Target mean nearest-neighbour distance: a search over crystals that contain calcium

We search 11 crystals that contain calcium for a mean nearest-neighbour distance of 2.7933 Å, within 0.0300 Å. Each candidate is calculated in turn with AM05 in VASP. The mean atomic mass of each candidate is already known. It is listed below.

\begin{tabular}{lr}
\hline
candidate & mean atomic mass (u) \\
\hline
CaZrTiPbO6 (I-4) & 48 \\
BaCaZrTiO6 (P4mm) & 41 \\
CaGa2 (R-3m) & 60 \\
CaO (rock salt) & 28 \\
CaPbPBr (Pmm2) & 90 \\
CaSnN2 (R-3m) & 47 \\
CaZr2PbO6 (I-42m) & 53 \\
SrCa3Nb2O9 (P-3m1) & 36 \\
CaLiPb (P-6m2) & 85 \\
CaMgPI (R3m) & 56 \\
CaTiO3 (cubic perovskite) & 27 \\
\hline
\end{tabular}

Among crystals that contain calcium, earlier results link a higher mean atomic mass to a larger mean nearest-neighbour distance in most cases. We use this to choose. The first candidate is CaLiPb. Its mean nearest-neighbour distance comes out at 3.0086 Å. The value is above the target, so we pick a lower mean atomic mass. CaGa2 has 60 u and gives 2.7840 Å. This crystal matches the target. No further candidates are needed.